## Target change in volume per atom of Mg2AsBr (R3m) and the corresponding pressure

For Mg2AsBr (R3m), the pressure that brings the change in volume per atom to -7.6 % within 0.6 % was sought through calculations with PBE in VASP. Results can be obtained at 2, 4, 6 and 8 GPa, and at no other settings.

A first run was made at 6 GPa and gave -16.9 %. As the value was too low and the direction of change was not yet known, a second run was made at 4 GPa. It gave -12.8 %. According to a straight line through the two latest results, the target lies at about 1.5 GPa. At 2 GPa, the nearest possible setting, -7.7 % was obtained. This lies within the tolerance, and the search was ended after three runs.